**The lattice parameter b of Ca3AsN (Pnma) as a function of share of As replaced by P**

The aim is to find the share of As replaced by P that brings the lattice parameter b of Ca3AsN (Pnma) to 9.459 Å, within 0.006 Å. Each run is a PET-MAD-S 1.6 calculation in UPET. For reference, the available settings are 0, 25, 50, 75 and 100 %, and no others.

Starting at 25 %, the calculation gives 9.491 Å.

The value is above the target, and a single run cannot tell the direction, so we try 0 % next. The result is 9.518 Å.

A linear estimate based on the two most recent runs points to about 55 %. Running at the nearest setting, 50 %, gives 9.461 Å.

This lies within the tolerance, so the search ends after three runs.